# Tuning the mean nearest-neighbour distance of Hf2Pd (I4/mmm) by biaxial strain in the (001) plane

We search for the biaxial strain in the (001) plane that brings the mean nearest-neighbour distance of Hf2Pd (I4/mmm) to 2.8516 Å. The tolerance is 0.0006 Å. All runs use PBEsol in Quantum ESPRESSO. The settings available for runs are -1, -0.5, 0, +0.5 and +1 %, and no others.

We start at 0 %. The result is 2.8485 Å. The current value is too low. The next setting follows from physics, because stretching a crystal usually moves its atoms apart. We choose +0.5 %. It yields 2.8518 Å.

This is close enough to the target of 2.8516 Å. The search is complete. By interpolation, the value would be exactly 2.8516 Å at about +0.470 %.